I searched 12 zinc vacancies for one with a defect formation energy of 4.55 eV, allowing 0.20 eV either way. The defect formation energy of each candidate came from a separate PBEsol calculation in VASP 6.6.1.

Earlier calculations give the outward shift of the neighbours for every candidate, listed here:

| candidate | crystal structure | defect | mean outward shift of neighbours (Å) |
|---|---|---|---|
| CaMgZnO3 | P3m1 | Zn vacancy, cell of 23 atoms | 0.270 |
| Mg3ZnS4 | Pm-3m | Zn vacancy, cell of 31 atoms | 0.174 |
| MgZnSn2O6 | R3 | Zn vacancy, cell of 39 atoms | 0.148 |
| MgZnS2 | P-4m2 | Zn vacancy, +1.5% biaxial strain in the (001) plane, cell of 31 atoms | 0.058 |
| Zn3BeS4 | R3m | Zn vacancy (site 2 of 3), cell of 31 atoms | −0.108 |
| ZnCdO2 | P3m1 | Zn vacancy (site 1 of 2), cell of 31 atoms | 0.196 |
| MgZnCdS3 | P3m1 | Zn vacancy, cell of 23 atoms | 0.071 |
| Mg2ZnO3 | Cc | Zn vacancy, cell of 35 atoms | 0.219 |
| ZnCO3 | R-3c | Zn vacancy, cell of 39 atoms | 0.135 |
| Zn6SeS5 | P3m1 | Zn vacancy (site 6 of 6), cell of 35 atoms | −0.065 |
| Zn2TeSe | R3m | Zn vacancy (next to 1 Se and 3 Te), cell of 27 atoms | −0.251 |
| MgZnO2 | Pmn2_1 | Zn vacancy, +2% biaxial strain in the (001) plane, cell of 31 atoms | 0.234 |

The choice is guided by earlier results for zinc vacancies: in those, a larger outward shift of the neighbours mostly came with a higher defect formation energy.

I started with the Zn vacancy in Zn6SeS5, which gives 4.04 eV. Since the value falls short, the next candidate is the Zn vacancy in MgZnS2, whose outward shift of the neighbours of 0.058 Å is larger. The result is 4.66 eV. That is close enough to 4.55 eV, so the search stops with this crystal.